At which pressure does the minimum optical phonon frequency of ScPdSb (half-Heusler) come to 190 cm⁻¹, within 1 cm⁻¹? Calculations with PBEsol, carried out in VASP 6.6.1, are used to answer this. The settings for which runs can be made are limited to 0, 1.5, 3 and 6 GPa. Values between or beyond these cannot be calculated.

At 0 GPa, the first calculation yields 173 cm⁻¹. The first run, at the extreme setting, gave a value that was too low, which leaves only one direction open. The run at 1.5 GPa comes next and yields 178 cm⁻¹. A linear estimate from the last two results places the target at about 5.1 GPa. The closest setting available, 6 GPa, gives 190 cm⁻¹. The target is thus met within the tolerance, and the search concludes after three runs.